Question: at which strain along [0001] under uniaxial stress does the uniaxial stress of AuSn (NiAs type) reach 0.88 GPa, within 0.10 GPa? Calculations with HSE06 in the unnamed plane-wave code answer it. Settings are limited to -1, -0.5, +0.5 and +1 %.

Starting at −1 % gives −1.32 GPa. Because more stretching needs more tensile stress, a value that is too low points to +0.5 % as the next setting. It gives 0.63 GPa.

The last step went the right way but not far enough, so the next run goes further, to +1 %: 1.24 GPa. Between the neighbouring settings +0.5 % and +1 % the result crosses the target 0.88 GPa, yet both miss the tolerance. +0.5 % is the closest, at 0.63 GPa, and a straight line between the two results meets the target at roughly +0.70 %.